Target: a Debye temperature of 629.0 K, within 20.0 K, among 11 crystals of space group Cmmm. Each candidate is calculated in turn using PET-OMAD-S in UPET.

For each candidate, the mean nearest-neighbour distance from earlier calculations is as follows.

```
candidate	mean nearest-neighbour distance (Å)
TiSi	2.6261
TaWSi2Ge2	2.6715
HfNb7N8	2.1694
Pb3SeS2	2.9627
Ti2NbRu3	2.6587
SrCaRu4P4	2.4853
TiNb7N8	2.1524
W2MoSe9	2.4479
TaMo3	2.7035
ScAlIn2N4	2.1817
ZrNb7N8	2.1728
```

Earlier results suggest that, within crystals of space group Cmmm, the Debye temperature is mostly lower where the mean nearest-neighbour distance is larger. This informs the next choice.

First comes Pb3SeS2. Its Debye temperature is 194.2 K.

Below target. Next is HfNb7N8, whose mean nearest-neighbour distance is smaller, at 2.1694 Å. It returns 582.6 K.

That is too low. The next candidate has a smaller mean nearest-neighbour distance: TiNb7N8 (2.1524 Å), which gives 621.5 K.

This crystal is the one sought, and the search ends.